## Finding the uniaxial strain along x that gives BN (P6_3/mmc) a chosen energy above the undeformed crystal

The aim here is an energy above the undeformed crystal of 8 meV/atom for BN (P6_3/mmc), to within 1 meV/atom, by adjusting the uniaxial strain along x. Each trial is a calculation with PBE+D3(BJ) in the unnamed plane-wave code. The calculations can only be carried out at a fixed set of settings, namely -3, -2.4, -1.8, -1.2 and -0.6 %.

A first calculation at -2.4 % yields 15 meV/atom.

The value so far is too high. Since the energy rises as the crystal is deformed further, the next setting to try is -1.8 %, on the side this points to. It gives 8 meV/atom.

With this, the target of 8 meV/atom is met within the tolerance, and no further runs are needed.